Among crystals that contain ruthenium, a crystal with a given density

Which of 10 crystals that contain ruthenium has a density of 7.5 g/cm³, within 0.1 g/cm³? The density is calculated with CHGNet 0.3.0 in the chgnet package for one candidate at a time.

For every candidate the mean atomic mass is already known, as listed below.

```json
[
  {"candidate": "Co2NiRu2Si10", "structure": "R3m", "mean atomic mass (u)": 43.97},
  {"candidate": "SrRuO3", "structure": "Imma", "mean atomic mass (u)": 47.34},
  {"candidate": "RuSi", "structure": "P2_13", "mean atomic mass (u)": 64.58},
  {"candidate": "RuSi", "structure": "CsCl type", "mean atomic mass (u)": 64.58},
  {"candidate": "AlRu", "structure": "CsCl type", "mean atomic mass (u)": 64.03},
  {"candidate": "TiRu", "structure": "CsCl type", "mean atomic mass (u)": 74.47},
  {"candidate": "TiRuO4", "structure": "Cmmm", "mean atomic mass (u)": 35.49},
  {"candidate": "CoRu3Si4", "structure": "Pm", "mean atomic mass (u)": 59.31},
  {"candidate": "SrCaRu2O6", "structure": "P4/mmm", "mean atomic mass (u)": 42.58},
  {"candidate": "FeNi4Ru3", "structure": "R-3m", "mean atomic mass (u)": 74.23}
]
```

Earlier results for crystals that contain ruthenium show that those with a higher mean atomic mass mostly have a higher density, which guides the choice among these candidates.

First comes AlRu, with a density of 7.9 g/cm³. Next, because the value is too high, comes CoRu3Si4, whose mean atomic mass of 59.31 u is lower. Its result is 7.5 g/cm³. The crystal thus meets the target within the tolerance, and the search ended.